# Locating a crystal with a given elastic constant C13 among crystals of space group R3 that contain fluorine

The task is to find, among 8 crystals of space group R3 that contain fluorine, a crystal whose elastic constant C13 is 21.74 GPa to within 1.00 GPa. Candidates are computed one by one with SevenNet-0 in SevenNet 0.13.0.

The following table collects the formation energy of the candidates, as found in earlier calculations.

```
candidate       formation energy (eV/atom)
CsNaPb2F6                            −2.47
Ba3Mg2HgB3O9F3                       −2.73
NaH6SeO6F                            −1.13
Ba3CaMg2B3O9F3                       −3.01
Ba3Mg2CdB3O9F3                       −2.82
CsInPb2F6                            −2.27
NaH6SO6F                             −1.16
CsTlPb2F6                            −2.30
```

The choice is guided by what earlier results show for crystals of space group R3 that contain fluorine, namely that a higher formation energy mostly comes with a lower elastic constant C13.

For the first candidate, CsInPb2F6, the calculation gives 11.48 GPa. Too low. The next candidate, Ba3Mg2CdB3O9F3, has a lower formation energy (−2.82 eV/atom) and gives 49.92 GPa. A straight line through the last two results puts the target at a formation energy of about −2.42 eV/atom. Of the candidates left, CsNaPb2F6 comes nearest (−2.47 eV/atom), and it gives 25.79 GPa. The linear estimate from the last two results places the target near a formation energy of −2.41 eV/atom. The closest remaining candidate is CsTlPb2F6, at −2.30 eV/atom, which yields 21.25 GPa. This result is within the tolerance of the target value, so the search stops, having needed four runs.